At which biaxial strain in the (0001) plane does NaInO2 (R-3m) have a band gap of 1.724 eV, within 0.009 eV? Calculations with PBE in VASP 6.6.1 provide the answer. We cannot choose the setting freely, because runs are possible only at 0, +0.8, +1.6 and +2.4 %.

We start at 0 % and obtain 1.903 eV. Since the first run, made at the end of the range, gave a value that was too high, every setting that could lower it lies on the same side. We take +0.8 % next and find 1.858 eV. The change was in the right direction, yet too small. Going further, to +2.4 %, gives 1.730 eV. Since this lies within the tolerance, no further runs are needed. In total the search took three runs.